**Dependence of the volume per atom of TiWO5 (Pm) on biaxial strain in the (001) plane**

For TiWO5 (Pm), the biaxial strain in the (001) plane yielding a volume per atom of 11.734 Å³ to within 0.030 Å³ is sought. PBEsol calculations with GPAW 26.7.0 are used for this purpose. The accessible settings were limited to -2, -1, 0, +1 and +2 %, and no intermediate values were considered.

At 0 %, a value of 11.880 Å³ is obtained. The current value was too high. Given that stretching a crystal usually gives it more volume, a run at -2 % was carried out, and 11.625 Å³ was found.

From a straight line through the two most recent results, the target is expected at about -1.1 %. At -1 %, the nearest available setting, 11.745 Å³ is obtained. The target of 11.734 Å³ is thus met within the tolerance, and no further runs were required.

All runs described above are listed in the table below in the order in which they were performed.

```
strain (%)  volume per atom (Å³)
0                         11.880
-2                        11.625
-1                        11.745
```